Which of 10 crystals that contain aluminium has an elastic constant C11 of 162.26 GPa, within 8.00 GPa? The elastic constant C11 is calculated with SevenNet-l3i5 in SevenNet for one candidate at a time. Volume per atom from earlier calculations, by candidate:

\begin{tabular}{lr}
\hline
candidate & volume per atom (Å³) \\
\hline
AlCu2 (I4/mmm) & 12.7 \\
Hf4AlN3 (P6\_3/mmc) & 13.9 \\
Y4AlN5 (R-3m) & 13.6 \\
La3TiAl2O9 (P4/mmm) & 11.6 \\
MgZnAl4O8 (F-43m) & 9.8 \\
Mg3Al2O6 (R3m) & 10.8 \\
ZnAlAu (half-Heusler) & 18.9 \\
Mn6AlIn (Pm-3) & 12.5 \\
Y3Al4GaO12 (R3) & 10.3 \\
ZrAlCu2 (Heusler) & 15.2 \\
\hline
\end{tabular}

Earlier results for crystals that contain aluminium show that those with a larger volume per atom mostly have a lower elastic constant C11. This guides the choice of candidates. ZnAlAu is calculated first: 94.45 GPa. Below target. ZrAlCu2, whose volume per atom is smaller at 15.2 Å³, gives 161.27 GPa. This is the crystal that was sought. The search ends.